**Memo: which of the crystals that contain silicon meets the wanted effective hole mass**

I am looking for a crystal among 13 crystals that contain silicon whose effective hole mass is 1.1 mₑ, give or take 0.1 mₑ. Each candidate is calculated separately with r2SCAN in VASP 6.6.1.

I collected the minimum direct gap of the candidates from earlier calculations in the following table.

```
candidate   structure  minimum direct gap (eV)
Si4Ge5Sn           Cm                      0.8
Sr2SiCN4         C2/m                      2.0
Si3Ge3N8           Pm                      3.9
Zr2HfSiO8        C2/m                      3.1
Tl2SiF6         Fm-3m                      5.4
CuSiBiS           R3m                      0.7
Si2GeSnS8          P3                      1.5
Si13Ge             Cm                      1.0
MgSiSbAs   I2_12_12_1                      1.0
ZnAu2SiS4       I-42m                      0.8
Zr3SiO8          Immm                      3.0
SiGeSnTe6          Cc                      0.7
Hf2TiSiO8          Pm                      2.4
```

My choice follows a trend from earlier results for crystals that contain silicon: a larger minimum direct gap mostly means a larger effective hole mass.

The first calculation, for MgSiSbAs, gives an effective hole mass of 0.2 mₑ. The value lies below the target, which points to a larger minimum direct gap. The next candidate is Zr3SiO8, with 3.0 eV, and it yields 1.7 mₑ. A straight line through the last two points gives a target minimum direct gap of roughly 2.2 eV. Among those left, Hf2TiSiO8 is closest at 2.4 eV, and its result is 1.9 mₑ. With Hf2TiSiO8 the result moved away from the target. So minimum direct gap alone does not settle it, and I continue. Since the result is above the target, I picked a crystal with a smaller minimum direct gap: Si2GeSnS8, at 1.5 eV. It gives 1.1 mₑ. That matches the target of 1.1 mₑ, and the search ends after four runs.